We search among 10 crystals that contain caesium for one with a band gap of 2.2 eV within 0.2 eV, computing one candidate after the other with PBE+D3(BJ) in CP2K. The table below lists the volume per atom for each candidate, taken from earlier calculations.

```
candidate	structure	volume per atom (Å³)
CsPH2O4	P2_1	14.954
Cs2CdHgBr6	Fm-3m	34.883
CsClO3	R3m	20.586
CsI	rock salt	57.509
Cs2KTeH	P4/mmm	37.752
CsCdIF2	Pmmm	27.306
Cs3LiGe4	Pnma	34.878
Cs3KF4	Pm-3m	26.422
CsK3F4	Pm-3m	22.036
Cs2InAgI6	Fm-3m	41.900
```

We let earlier results guide the choice: for crystals that contain caesium, the band gap is mostly smaller where the volume per atom is larger.

A first calculation for CsClO3 yields 5.0 eV. We need a larger volume per atom and take Cs2CdHgBr6, with 34.883 Å³. It returns 0.0 eV. A straight line through the last two results places the target at a volume per atom of about 28.592 Å³. Among the remaining candidates, CsCdIF2 comes nearest, with 27.306 Å³, and gives 2.3 eV. The result satisfies the target 2.2 eV, so the search ends here. It takes three runs.